The question here is at which biaxial strain in the (010) plane the density of CoPt3Ge4 (Pm) reaches 12.140 g/cm³, within 0.010 g/cm³. We answer it with MACE-MPA-0 calculations in MACE 0.3.16. The set of settings that can be run is fixed to -1.6, -0.8, 0, +0.8 and +1.6 %.

We start at 0 % and get 12.201 g/cm³. So far the value is too high, and stretching a crystal usually lowers its density. That points to +1.6 % as the next setting, and it gives 12.079 g/cm³. A straight line through the last two runs reaches the target at about +0.80 %. The nearest available setting is +0.8 %, which gives 12.139 g/cm³. Since the value is within the tolerance, the workflow stops at this point.